# Finding the pressure that gives CdHg4Te3Se2 (C2/m) a chosen lattice parameter c

This section asks what pressure brings the lattice parameter c of CdHg4Te3Se2 (C2/m) to 9.94 Å. A tolerance of 0.01 Å applies, and the calculations use PBEsol in VASP. Calculations are available only at 0, 1.5, 3 and 6 GPa.

The search begins at 0 GPa, which yields 10.21 Å. So far the value is too high. The relevant fact is that pressure usually shortens the lattice parameters. Accordingly, 1.5 GPa is tried next. Its result is 10.13 Å.

A linear estimate based on the two most recent runs gives about 5.1 GPa. The nearest setting available is 6 GPa, and the result there is 9.94 Å. This meets the target of 9.94 Å within the tolerance. Three runs were needed in total.